**Targeting a given minimum direct gap within crystals of three elements**

Which of 11 crystals of three elements reaches a minimum direct gap of 0.578 eV, to within 0.060 eV? Candidates are calculated in turn with PBEsol+SOC in GPAW. Before these calculations, the geometries were relaxed with PBEsol. The search can draw on the mean atomic mass, which is known for every candidate:

```
candidate        mean atomic mass (u)
GaAlP2 (P3m1)                      40
Al2InAs3 (Imm2)                    66
Al2InP3 (Imm2)                     44
AlBAs2 (P-4m2)                     47
Cd4SeS3 (P3m1)                     78
AlInP2 (P-4m2)                     51
Ga6AsP5 (P-4m2)                    54
Al2InSb3 (Imm2)                    89
Zn2SeS (P3m1)                      60
Rb2PdF6 (Fm-3m)                    43
AlBN2 (P3m1)                       16
```

Within crystals of three elements, those with a higher mean atomic mass have mostly shown a smaller minimum direct gap in earlier results, and the selection follows this rule.

The first candidate is Zn2SeS, with a minimum direct gap of 1.344 eV.

This is too high, so a crystal with a higher mean atomic mass is next: Al2InAs3, with 66 u. It gives 0.946 eV.

A linear estimate from the last two results places the target near a mean atomic mass of 72 u. The closest remaining candidate is Cd4SeS3 (78 u), which yields 0.562 eV.

This is the crystal that matches 0.578 eV, found after three runs.